Which of 16 crystals that contain indium has a Debye temperature of 170.40 K, within 20.00 K? The Debye temperature is calculated with PET-MAD-S 1.6 in UPET for one candidate at a time.

For each candidate, the volume per atom is known from earlier calculations and is given below.

| candidate | structure | volume per atom (Å³) |
|---|---|---|
| GaIn2B3Sb6 | P3m1 | 24.678 |
| Ga3InSb4 | P3m1 | 30.425 |
| In2BiSbTe4 | C2/m | 33.167 |
| Sr4Al3InSn4 | P3m1 | 29.645 |
| Y3Sc2InN6 | P3m1 | 13.190 |
| GaIn2SbAs2 | P3m1 | 28.627 |
| ScAl3In4N8 | Cm | 13.305 |
| Al2In5N7 | R-3m | 11.355 |
| Al2In4Sb4PN | P-4m2 | 27.612 |
| InAs | NiAs type | 23.309 |
| Al2GaIn3Sb3As3 | Cm | 28.663 |
| In2MoB2 | Imm2 | 15.570 |
| Ga2In4Sb3As3 | Cm | 29.584 |
| In10Sb3As6P | P1 | 29.932 |
| Y2ScInN4 | R3m | 13.296 |
| Sc2Al3InN6 | Amm2 | 10.114 |

For crystals that contain indium, earlier results indicate that the volume per atom and the Debye temperature mostly move in opposite directions: a larger volume per atom tends to accompany a smaller value of Debye temperature. The choice of candidates follows this.

Starting with Al2GaIn3Sb3As3, the Debye temperature is found to be 242.45 K. The result lies above the target. The search therefore moves to Ga3InSb4, whose volume per atom is larger at 30.425 Å³, and obtains 234.30 K. To bring the value down, the next candidate is In2BiSbTe4, with a larger volume per atom of 33.167 Å³. Its result is 157.09 K. The crystal therefore meets the requirement, and no further candidate is examined.